Tuning the lattice parameter a of LaHO (Fddd) by pressure

The study seeks the pressure at which LaHO (Fddd) has a lattice parameter a of 7.669 Å, within 0.010 Å. We run optB88-vdW in SIESTA to find it. Runs are available at 0, 3, 6, 9 and 12 GPa and at no other setting.

The search begins at 0 GPa, which gives 7.743 Å. It is known that pressure usually shortens the lattice parameters. As the present result is too high, the search continues with 3 GPa and finds 7.671 Å. That meets the target of 7.669 Å within the tolerance, and the search stops after two runs.